We want to find the pressure at which MgZnAl4O8 (F-43m) has a band gap of 5.072 eV, to within 0.040 eV. The calculations use PBE in Quantum ESPRESSO. Only the settings 0, 5, 10 and 20 GPa can actually be computed here.

The first run, at 0 GPa, gives 4.330 eV. We started at the edge of the range and landed too low. From here the search can only go one way, so we try 10 GPa. This gives 4.723 eV. A straight line through the last two runs reaches the target at about 18.9 GPa. The nearest available setting is 20 GPa, and it gives 5.058 eV. This lands close enough to 5.072 eV, and we stop.